Calculations with PET-MAD-S 1.6 in UPET seek the strain along [111] under uniaxial stress at which the transverse strain of TaC (rock salt) equals 0.65 %, within 0.07 %. The possible settings are -2, -1, +1 and +2 %. Values between them were not calculated.

A first calculation at +2 % yields -0.70 %. The result so far was too low. Since a crystal that is stretched in one direction usually shrinks across it, the next run used +1 %. It gave -0.35 %. A linear estimate from the last two runs puts the target near -1.9 %. The closest setting is -2 %, which gives 0.68 %. This is close enough to the target. The search took three runs in all.

The runs are collected in the table below. They are listed in the order in which they were carried out.

```
strain (%)  transverse strain (%)
2                           -0.70
1                           -0.35
-2                           0.68
```